# Which of the crystals of space group I4_1/amd that contain oxygen had the volume per atom we wanted

The search ran over 9 crystals of space group I4_1/amd that contain oxygen, looking for a volume per atom of 10.0 Å³ within 0.2 Å³. Candidates were calculated one after another with PBEsol in Quantum ESPRESSO. What we knew going in was the mean atomic mass of each candidate, shown below.

| candidate | mean atomic mass (u) |
|---|---|
| TiSnO4 | 38 |
| TaBiO4 | 76 |
| BiO2 | 80 |
| ZrSnO4 | 46 |
| ZnCr2O4 | 33 |
| Fe2PO5 | 28 |
| LiScO2 | 21 |
| HfSnO4 | 60 |
| ScVO4 | 27 |

For crystals of space group I4_1/amd that contain oxygen, earlier results suggested that when the mean atomic mass was higher, the volume per atom was mostly larger too. That steered the choice. The first candidate was TaBiO4, and its volume per atom came out as 15.6 Å³. To bring the value down, the next pick had a lower mean atomic mass. It was Fe2PO5, whose mean atomic mass was 28 u, and the result was 11.1 Å³. Since the result was above the target, we moved to a lower mean atomic mass and took LiScO2 (21 u), which gave 10.0 Å³. This was the crystal we wanted, so we stopped there.